### The substitution energy across point defects in crystals that contain gallium and the search for a target value

We have 10 point defects in crystals that contain gallium. We want one with a substitution energy of 2.45 eV, give or take 0.10 eV. Each candidate is calculated in turn with MACE-MPA-0 in MACE.

Earlier calculations give the change in volume per atom of each candidate. The table lists these values.

```
candidate	crystal structure	defect	change in volume (%)
ScGaIn2O6	R3	Si-doped, cell of 40 atoms	-1.40
Al2Ga3As5	Imm2	Si-doped, cell of 30 atoms	-1.21
Al2GaInSb4	Cm	Pb-doped, cell of 32 atoms	0.73
GaB2N3	Imm2	C-doped, cell of 30 atoms	1.02
Ga2InN3	P3m1	Mg-doped, cell of 24 atoms	-1.59
GaAl3As4	Cm	Si-doped, cell of 32 atoms	-1.27
Be2AlGaIr4	R-3m	Ge-doped, cell of 32 atoms	0.17
Al4Ga2Sb3As2P	Pm	Si-doped, cell of 24 atoms	-0.79
GaAlP2	R3m	Ni-doped, cell of 28 atoms	-1.59
GaN	wurtzite	Fe-doped, cell of 48 atoms	0.47
```

Among point defects in crystals that contain gallium, a larger change in volume per atom mostly goes with a higher substitution energy. Earlier results show this. It guides which candidate to try next.

The first candidate is Si-doped Al2Ga3As5. Its substitution energy comes out as 0.78 eV. Too low. The next choice is Ge-doped Be2AlGaIr4, whose change in volume per atom is larger, at 0.17 %. Its result is 1.38 eV. Below the target, so we move to a larger change in volume per atom. C-doped GaB2N3 (1.02 %) yields 2.52 eV. That crystal meets the target of 2.45 eV. The search ends after three runs.